Runs with PBE in the unnamed plane-wave code determine at which share of Mg replaced by Zn the lattice parameter a of MgSe (rock salt) comes to 5.51 Å, within 0.01 Å. The available settings are limited to 0, 25, 50, 75 and 100 %.

The run at 75 % comes first and gives 5.41 Å.

Since the value is too low and one point gives no direction, 100 % is tried next, giving 5.37 Å.

The last step went the wrong way, so 50 %, on the other side, is next. It gives 5.44 Å.

A linear estimate from the last two runs gives about 0 %. The closest setting available is 0 %, which yields 5.51 Å.

This lies within the tolerance, and the search is complete.

Summary of all runs in order of execution:

| share replaced (%) | a (Å) |
|---|---|
| 75 | 5.41 |
| 100 | 5.37 |
| 50 | 5.44 |
| 0 | 5.51 |